### Screening point defects in crystals that contain scandium for defect formation energy

Which of 9 point defects in crystals that contain scandium has a defect formation energy of 4.36 eV, within 0.30 eV? Candidates are calculated one after another with PBEsol in VASP.

Each candidate's outward shift of the neighbours, taken from earlier calculations, is shown in the following table.

```
candidate,crystal structure,defect,mean outward shift of neighbours (Å)
Sc2AlIn2N5,R3m,"In vacancy (site 2 of 2), cell of 39 atoms",0.10
YSc3In2N6,Pmm2,"Sc vacancy (site 3 of 3), cell of 23 atoms",0.20
LuScNi2Sb2,R3m,"Lu vacancy, cell of 23 atoms",-0.02
Sc3In2N5,R-3m,"Sc vacancy (site 1 of 2), cell of 29 atoms",0.14
Y2ScAlN4,R3m,"N vacancy (next to 6 Y), cell of 31 atoms",0.05
ScZrCu2,P4/mmm,"Sc-on-Cu antisite, cell of 32 atoms",0.02
Sc4SnO8,C2/m,"O vacancy (next to 1 Sc and 2 Sn), cell of 25 atoms",-0.07
Sc3Al2InN6,C2,"Sc-on-Al antisite (site 2 of 2), cell of 36 atoms",0.08
ScInSi2O7,C2,"O vacancy (site 2 of 4), cell of 32 atoms",0.20
```

The choice is guided by earlier results for point defects in crystals that contain scandium: those with a larger outward shift of the neighbours mostly have a higher defect formation energy.

The search opens with the Sc vacancy in YSc3In2N6, whose defect formation energy comes out as 9.00 eV.

With the result too high, the Sc-on-Al antisite in Sc3Al2InN6 is chosen for its smaller outward shift of the neighbours of 0.08 Å. It returns −1.54 eV.

Joining the two latest results by a straight line points to an outward shift of the neighbours of roughly 0.15 Å. The Sc vacancy in Sc3In2N5, with 0.14 Å, is nearest among those left and yields 9.14 eV.

The last two points, taken on a straight line, suggest an outward shift of the neighbours of about 0.11 Å. The best remaining match is the In vacancy in Sc2AlIn2N5, with 0.10 Å, and its result is 4.46 eV.

Here the crystal that was looked for is found, and no further candidates are needed.